The task is to find the strain along [111] under uniaxial stress at which Si (diamond) has a band gap of 1.021 eV, to within 0.006 eV. Calculations with G0W0@PBE, run in VASP, are used for this. The crystal structures were relaxed beforehand with PBE. The setting can take only the values 0, +1, +2 and +3 %, and each run uses one of these.

Starting at 0 %, the calculation gives 1.085 eV. An extreme setting was used first, and the value it produced is above the target. Because no setting lies further out, the search proceeds inward to +1 %, which gives 1.053 eV.

A straight line through the last two points puts the target near +2.0 %. We run at +2 %, the nearest available setting, and obtain 1.017 eV. This meets the target of 1.021 eV within the tolerance. The search is complete.